I search for the strain along [010] under uniaxial stress at which the mean nearest-neighbour distance of MnCu3 (Cmmm) comes to 2.5620 Å, accepting a deviation of 0.0010 Å. Each run is a PBEsol calculation in GPAW. I can only carry out calculations at -1.5, -0.75, 0, +0.75 and +1.5 % and at no other setting.

A first run at +1.5 % yields 2.5653 Å.

The result is too high. I know that stretching a crystal usually moves its atoms apart, so the next setting is 0 %. It gives 2.5562 Å.

I draw a straight line through the last two results. It meets the target near +0.96 %, so I run at +0.75 %, the closest setting, and get 2.5617 Å.

I am now within the tolerance of the target and stop after three runs.